# Strain along [001] under uniaxial stress and the density of CuAg5Sn2 (Pm)

The task is to find the strain along [001] under uniaxial stress that brings the density of CuAg5Sn2 (Pm) to 9.702 g/cm³. A deviation of up to 0.006 g/cm³ is accepted. We use PBE+D3 in CP2K 2026.2. Only the settings -3.6, -2.4, -1.2 and 0 % are available for runs.

A first run at 0 % gives 9.625 g/cm³. The value so far is too low. It is known that stretching a crystal usually lowers its density. The next run therefore used -1.2 % and gave 9.661 g/cm³. A straight line through the last two runs reaches the target at about -2.6 %. The nearest available setting is -2.4 %. It gives 9.698 g/cm³. This meets the target of 9.702 g/cm³ within the tolerance. The search ends after three runs.